Using UPET 0.3.1 with PET-OMAD-S+D3(BJ), I searched for the biaxial strain in the (0001) plane at which the in-plane stress of Al3InO6 (R32) comes to 4.23 GPa, within 1.00 GPa. For this check, the available settings are -2, -1, +1 and +2 %, so the answer has to come from one of those.

Starting at -1 % gives -4.95 GPa. The value so far is too low. Since more stretching needs more tensile stress, the next run goes to +1 %, which gives 4.80 GPa. Good enough. The search ends here, after two runs in total. If one wanted exactly 4.23 GPa, interpolation points to about +0.88 %.